**Finding the biaxial strain in the (001) plane that gives Sr2ZrRuO6 (I4/m) a target volume per atom**

For Sr2ZrRuO6 (I4/m), the biaxial strain in the (001) plane is varied until the volume per atom comes to 12.172 Å³ within 0.050 Å³. Runs use VASP 6.6.1 with PBEsol. Each run must use one of the following settings: -4.5, -3, -1.5 and 0 %.

The search starts at 0 % with a result of 12.823 Å³.

The value is too high, and stretching a crystal usually gives it more volume. The next setting is therefore −1.5 %, with a result of 12.556 Å³.

From a straight line through the last two results, the target lies near −3.7 %. At −3 %, the closest available setting, the result is 12.303 Å³.

The direction was right but the step too short. Going further, to −4.5 %, gives 12.059 Å³.

Between −4.5 % and −3 %, two neighbouring settings, the result passes 12.172 Å³ without either run falling within the tolerance. The best available setting is −4.5 %, with 12.059 Å³, and a linear estimate puts the target at about −3.8 %.